Searching crystals of space group Cm for a given effective electron mass

The question addressed here is which of 11 crystals of space group Cm reaches an effective electron mass of 0.302 mₑ, allowing a deviation of 0.010 mₑ. Candidates were calculated singly with PBE in VASP 6.6.1.

The band gap of each candidate is known from earlier calculations and is listed in the table below.

| candidate | band gap (eV) |
|---|---|
| MgBeCd2Te4 | 1.284 |
| ScZn2Al3O8 | 2.800 |
| ScAl4GaIn2N8 | 1.913 |
| GeSnSb4S8 | 0.430 |
| Cd7HgSe2S6 | 0.617 |
| SrCaSnPbO6 | 0.949 |
| AlGa4InN6 | 1.529 |
| ZnCd2Te3 | 0.598 |
| Zn2CdHgS4 | 0.809 |
| Al2GaInSiO8 | 2.206 |
| NbVO5 | 1.738 |

In earlier results for crystals of space group Cm, crystals with a larger band gap have mostly shown a larger effective electron mass. This observation is used to choose among the candidates.

The first candidate is ZnCd2Te3, whose effective electron mass comes out as 0.058 mₑ. As the result falls short of the target, the search moves to a larger band gap. The next candidate, SrCaSnPbO6 (0.949 eV), yields 0.410 mₑ. Linear estimate from the last two points: target at a band gap of about 0.841 eV. Closest remaining candidate: Zn2CdHgS4, at 0.809 eV. Result: 0.109 mₑ. No untried candidate has a band gap in the range from 0.809 eV to 0.949 eV, which is where the results so far and the guiding rule place the wanted crystal. The search therefore stops here. The nearest value obtained was 0.410 mₑ, for SrCaSnPbO6.